Tuning the shear modulus of ZnTe (zinc blende) by share of Zn replaced by Be

The shear modulus of ZnTe (zinc blende) is to reach 27.2 GPa, within 0.8 GPa, by choice of the share of Zn replaced by Be. Runs use PBEsol in VASP 6.6.1. No settings other than 0, 25, 50, 75 and 100 % are available for runs.

The first run, at 50 %, gives 30.5 GPa. This is too high, and one run does not show which way to go. A second run at 100 % gives 40.7 GPa.

A straight line through the last two runs reaches the target at about 34 %. The nearest available setting, 25 %, gives 27.4 GPa. This meets the target within the tolerance. The search ends after three runs.

For reference, the complete sequence of runs is tabulated below.

| share replaced (%) | shear modulus (GPa) |
|---|---|
| 50 | 30.5 |
| 100 | 40.7 |
| 25 | 27.4 |